The target is a strain normal to the plane of 0.73 % for W2MoSi6 (C222), within 0.10 %. The setting to vary is the biaxial strain in the (001) plane. Each run uses PBEsol in VASP. We can run the calculation at -2, -1, +1 and +2 % only.

The calculation at +2 % comes first. It gives -1.22 %. The current value is too low. Physics tells us that a crystal that is stretched in a plane usually gets thinner across it. This points to -1 %, which gives 0.66 %. The value lies within the tolerance, so we stop.